# Screen of crystals that contain arsenic by maximum zone-centre phonon frequency without LO shift

For 13 crystals that contain arsenic, the question is which one has a maximum zone-centre phonon frequency without LO shift of 352.6 cm⁻¹, give or take 10.0 cm⁻¹. The maximum zone-centre phonon frequency without LO shift of each candidate is calculated in turn with PET-OMat-S in UPET. Earlier calculations give the bulk modulus for every candidate, as listed here.

```
candidate           bulk modulus (GPa)
GaIn2SbAs2 (I-4m2)                  47
BaNbMnAs2 (I-4m2)                   56
Al5As3P2 (Imm2)                     73
Al4SbAs3 (P-43m)                    62
AlIn2SbAs2 (Cm)                     49
In4SbAs2P (Pmm2)                    46
Al4GaAs5 (Imm2)                     65
AlB3As4 (Amm2)                     103
InB2Sb2As (Imm2)                    75
Ta3Si4As2 (C222)                   162
In4SbAsP2 (Pmm2)                    48
Cd2BiAsSe6 (P31m)                   25
K5Cd2As3 (I4/mmm)                   21
```

The choice of candidates follows a pattern seen in earlier results for crystals that contain arsenic: a higher bulk modulus mostly comes with a higher maximum zone-centre phonon frequency without LO shift.

First in line is InB2Sb2As, with a maximum zone-centre phonon frequency without LO shift of 569.1 cm⁻¹.

That is too high, so a crystal with a lower bulk modulus comes next: Cd2BiAsSe6, with 25 GPa. It gives 252.2 cm⁻¹.

Drawing a straight line through the last two points, the target lies near a bulk modulus of 41 GPa. The closest candidate left is In4SbAs2P, at 46 GPa, with a result of 284.9 cm⁻¹.

With the result too low, Al4GaAs5 follows, having a higher bulk modulus of 65 GPa. It gives 355.8 cm⁻¹.

The search ends here, since this crystal meets the target of 352.6 cm⁻¹.